Screening crystals that contain fluorine for a given density

Among 11 crystals that contain fluorine, one with a density of 3.6 g/cm³, within 0.1 g/cm³, is sought. Calculations use PET-MAD-S 1.6 in UPET, for one candidate at a time.

The table below gives the known mean atomic mass of each candidate.

<table>
<tr><th>candidate</th><th>structure</th><th>mean atomic mass (u)</th></tr>
<tr><td>BaSrZn2N2F2</td><td>P2_1/m</td><td>52.72</td></tr>
<tr><td>Cs2InAgCl4F2</td><td>I4/mmm</td><td>66.83</td></tr>
<tr><td>SnPbCl2F2</td><td>P4mm</td><td>72.47</td></tr>
<tr><td>LuYSe2F2</td><td>R-3m</td><td>76.64</td></tr>
<tr><td>Cs2AuF4</td><td>I4/mmm</td><td>76.97</td></tr>
<tr><td>AlPbS2F</td><td>P4/mmm</td><td>63.46</td></tr>
<tr><td>Rb2PdF6</td><td>Fm-3m</td><td>43.48</td></tr>
<tr><td>Cs2NaYF6</td><td>Fm-3m</td><td>49.17</td></tr>
<tr><td>K2NaAlF6</td><td>Fm-3m</td><td>24.22</td></tr>
<tr><td>Mg2MoP2F</td><td>P-6m2</td><td>37.58</td></tr>
<tr><td>RbKAlAgF6</td><td>F-43m</td><td>37.34</td></tr>
</table>

Among crystals that contain fluorine, earlier results link a higher mean atomic mass to a higher density in most cases. This guides the search.

The search begins with SnPbCl2F2, which gives a density of 6.0 g/cm³. This lies above the target. We therefore try Mg2MoP2F, whose mean atomic mass is lower, at 37.58 u. Its result is 3.6 g/cm³. This meets the target of 3.6 g/cm³, so the search ends here.